### A search of crystals that contain palladium for a given density of states at the Fermi level

Which of the 12 crystals that contain palladium has a density of states at the Fermi level of 0.546 states/eV per atom? A result within 0.010 states/eV per atom is accepted, and the density of states at the Fermi level is obtained for each candidate separately from r2SCAN calculations in the unnamed plane-wave code.

Earlier calculations provide the volume per atom for every candidate, as given in the following table.

| candidate | volume per atom (Å³) |
|---|---|
| Pd4C (Pm-3m) | 13.777 |
| InFeAgPd (F-43m) | 16.397 |
| FePd3 (Cu3Au type) | 14.390 |
| MnInAgPd (F-43m) | 17.032 |
| InCuAgPd (F-43m) | 16.018 |
| Ni2PdSn (Heusler) | 13.743 |
| MnFe2Co2NiPdPt (R3m) | 12.921 |
| InAgPdRe (F-43m) | 17.012 |
| NiPdSi (half-Heusler) | 14.246 |
| CuPdSi4 (R-3m) | 15.334 |
| Cu6PdPt (Fm-3m) | 12.439 |
| AgHgPd2 (C2/m) | 16.799 |

For crystals that contain palladium, earlier results indicate that the density of states at the Fermi level is mostly lower where the volume per atom is larger. This trend is used in choosing the next candidate. The search is begun with MnFe2Co2NiPdPt, for which 0.711 states/eV per atom is obtained. As the result is too high, FePd3 is taken next, its volume per atom of 14.390 Å³ being larger. The calculation gives 0.487 states/eV per atom. A straight line through the last two results puts the target at a volume per atom of about 14.003 Å³. Of the remaining candidates, Pd4C comes nearest (13.777 Å³), and it gives 0.678 states/eV per atom. Drawing a straight line through the two most recent results places the target near a volume per atom of 14.201 Å³. The candidate closest to this is NiPdSi (14.246 Å³), which yields 0.551 states/eV per atom. This result is within the tolerance of the target, so the search among the crystals is complete.